Using r2SCAN in VASP, we searched for the share of Si replaced by Ge at which the lattice parameter c of MoSi2 (P6_222) came to 6.7579 Å, within 0.0090 Å. The only settings at which runs could be carried out were 0, 33.3, 50, 83.3 and 100 %.

I started at 0 %, which gave 6.5792 Å. With the first result too low at the outermost setting, only one direction was left to search. I then ran 33.3 %, and it gave 6.6464 Å. The last two runs, joined by a straight line, pointed to about 89 %. Since the nearest available setting was 83.3 %, the run was made there. It gave 6.7360 Å. From a straight line through the two most recent runs, the target lay at about 96 %. The next run was made at 100 %, the nearest available setting, and gave 6.7639 Å. This result was close enough to the target of 6.7579 Å, and the search was stopped after four runs.